We look for the biaxial strain in the (001) plane at which CaC2 (I4/mmm) has a band gap of 1.47 eV. A deviation of up to 0.02 eV is accepted. The calculations use PBEsol in VASP. Runs can be carried out at 0, +1.5, +3 and +4.5 % and at no other settings.

We begin with a run at +1.5 %. This gives 1.20 eV. The value so far is too low. The direction of change is not yet known. A run at 0 % is made to find it. It gives 1.05 eV. A straight line through the two latest runs suggests about +4.2 %. The run is made at +4.5 %, the closest available setting. It gives 1.47 eV. The result falls inside the tolerance. The search is complete.